The question here is at which biaxial strain in the (0001) plane the mean nearest-neighbour distance of HfTe2 (CdI2 type) reaches 2.8742 Å, within 0.0010 Å. Calculations with rev-vdW-DF2 in Quantum ESPRESSO are used to answer it. Calculations are available only at the following settings: -3.6, -2.4, -1.2 and 0 %.

Starting at 0 %, the result is 2.8820 Å. With the result too high, we can rely on a simple physical fact: stretching a crystal usually moves its atoms apart. The setting that this suggests next is −2.4 %, and it gives 2.8676 Å.

A straight line through the last two runs reaches the target at about −1.3 %. The nearest available setting is −1.2 %, which gives 2.8744 Å. With that, the target is met within the tolerance, and the search ends.